Search over thickness of a film with (110) faces for Al5Fe3 (P4/mmm). Goal: mean nearest-neighbour distance = 2.467 Å within 0.002 Å. Runs: PET-OMat-S, UPET 0.3.1. Runs are available only at 4.1, 6.2, 8.3 and 10.4 Å.

Initial setting 4.1 Å, result 2.502 Å. Result of the first run is above the target. That run already sat at the limit of the range, so the search can only move one way. 6.2 Å gives 2.478 Å. Continue further, to 8.3 Å: 2.467 Å. The result is close enough to 2.467 Å. Search ends.